## Searching crystals that contain cerium for a target elastic constant C33

Which of 12 crystals that contain cerium has an elastic constant C33 of 56.06 GPa, within 10.00 GPa? The elastic constant C33 is calculated with MACE-MPA-0 in MACE, one candidate at a time.

Known mean nearest-neighbour distances of the candidates, from earlier calculations:

```json
[
  {"candidate": "LaCeCl6 (P-6)", "mean nearest-neighbour distance (Å)": 2.933},
  {"candidate": "LaCeBr6 (P-6)", "mean nearest-neighbour distance (Å)": 3.067},
  {"candidate": "LaCeO3 (P3m1)", "mean nearest-neighbour distance (Å)": 2.411},
  {"candidate": "CeB5C (P4mm)", "mean nearest-neighbour distance (Å)": 1.795},
  {"candidate": "Ce2AlRuO6 (P4/mmm)", "mean nearest-neighbour distance (Å)": 2.050},
  {"candidate": "CeY2H9 (P-3m1)", "mean nearest-neighbour distance (Å)": 2.220},
  {"candidate": "CeCu2BiSe2O2 (P4mm)", "mean nearest-neighbour distance (Å)": 2.434},
  {"candidate": "CeLu2H9 (P-3m1)", "mean nearest-neighbour distance (Å)": 2.153},
  {"candidate": "LaCeCu2Sn2 (P-3m1)", "mean nearest-neighbour distance (Å)": 2.871},
  {"candidate": "LaCeTeO2 (I4mm)", "mean nearest-neighbour distance (Å)": 2.596},
  {"candidate": "CeTiSO2 (P4/mmm)", "mean nearest-neighbour distance (Å)": 2.213},
  {"candidate": "CeTi2Ge2Sb (P4mm)", "mean nearest-neighbour distance (Å)": 2.785}
]
```

Earlier results for crystals that contain cerium show that those with a larger mean nearest-neighbour distance mostly have a lower elastic constant C33. This guides the choice.

First: LaCeO3, giving 134.14 GPa. Too high, hence LaCeTeO2, with mean nearest-neighbour distance 2.596 Å, which is larger. It gives 105.37 GPa. A straight line through the last two results puts the target at a mean nearest-neighbour distance of about 2.913 Å. Nearest among those left is LaCeCl6 (2.933 Å), which gives 66.84 GPa. The last two results, joined by a straight line, point to a mean nearest-neighbour distance near 3.027 Å. LaCeBr6, at 3.067 Å, comes nearest and gives 52.85 GPa. So this crystal is the one sought.